### Finding a crystal with a chosen band gap among crystals of space group Pm that contain sulfur

The band gap should be 1.270 eV, within 0.030 eV. Candidates: 9 crystals of space group Pm that contain sulfur, calculated in turn with HSE06@PBE in GPAW. Geometry relaxation was done separately, with PBE+D3(BJ). Each candidate's mean atomic mass is known in advance, as follows:

```
candidate      mean atomic mass (u)
In8Te3Se3S2                   100.1
Bi2Sb2Se3S3                    99.5
PtSnSeS3                       81.5
Mo2TeSeS2                      77.1
ZrHfSeS5                       63.6
WMo3S8                         60.7
Sb8Te3Se2S7                    87.0
Bi4Sb4Te6Se5S                 125.8
Bi4Te3Se2S                    140.9
```

Earlier results for crystals of space group Pm that contain sulfur show that those with a higher mean atomic mass mostly have a smaller band gap. This guides the choice of the next candidate. The first candidate is Bi2Sb2Se3S3. Its band gap comes out as 0.472 eV. To bring the value up, WMo3S8 is chosen for its lower mean atomic mass (60.7 u). Result: 1.274 eV. This crystal meets the target within the tolerance. The search stops here.